So here's the problem: for CdPtH6 (R-3), what pressure gives a lattice parameter c of 11.6075 Å, to within 0.0200 Å? We'll work it out with PBEsol calculations in GPAW. The set of possible runs is limited to 0, 1.5, 3 and 6 GPa.

Our first setting is 0 GPa, and it gives 11.9704 Å. The current value is too high. It is known that pressure usually shortens the lattice parameters. Following that, the next setting is 3 GPa, with a result of 11.7624 Å.

If we draw a straight line through the last two runs, it reaches the target at about 5.2 GPa. The nearest setting we can use is 6 GPa, and that gives 11.5939 Å. Since this is within the tolerance of the target value, there is no need for another run.